Using SevenNet with SevenNet-l3i5, the formation energy is calculated for one candidate at a time, to find which of 14 crystals that contain zinc has a value of −0.93 eV/atom, within 0.10 eV/atom.

For each candidate, the mean nearest-neighbour distance has been calculated before, and the values are given in the table below.

<table>
<tr><th>candidate</th><th>mean nearest-neighbour distance (Å)</th></tr>
<tr><td>ZnSe (P6_3mc)</td><td>2.486</td></tr>
<tr><td>MgZnCd2O4 (Amm2)</td><td>2.065</td></tr>
<tr><td>La2ZnSnO6 (P4/mmm)</td><td>2.150</td></tr>
<tr><td>Mg3ZnF8 (C2/m)</td><td>2.016</td></tr>
<tr><td>K4ZnP2 (R-3m)</td><td>2.845</td></tr>
<tr><td>Mg3ZnF8 (Imm2)</td><td>2.017</td></tr>
<tr><td>ZnAl4SnO8 (C2/m)</td><td>1.907</td></tr>
<tr><td>ZnCu2SiS4 (Pmn2_1)</td><td>2.215</td></tr>
<tr><td>MgZn2O3 (Cm)</td><td>1.995</td></tr>
<tr><td>ZnCuSi2O6 (R3)</td><td>1.826</td></tr>
<tr><td>MgZn3S4 (Pm-3m)</td><td>2.576</td></tr>
<tr><td>MgZn2Se3 (P3m1)</td><td>2.502</td></tr>
<tr><td>Zn2Ni2SbAs (P4mm)</td><td>2.552</td></tr>
<tr><td>Mg5Zn2O7 (C2/m)</td><td>2.123</td></tr>
</table>

Among crystals that contain zinc, a larger mean nearest-neighbour distance has mostly been found together with a higher formation energy in earlier results, so this helped decide which candidate to try next.

Starting with MgZn3S4, the formation energy comes out as −0.73 eV/atom. The result lies above the target, so MgZn2Se3 is tried next, as its mean nearest-neighbour distance is smaller (2.502 Å). It gives −0.88 eV/atom. This matches the target of −0.93 eV/atom within the tolerance, so the search among the crystals ends here.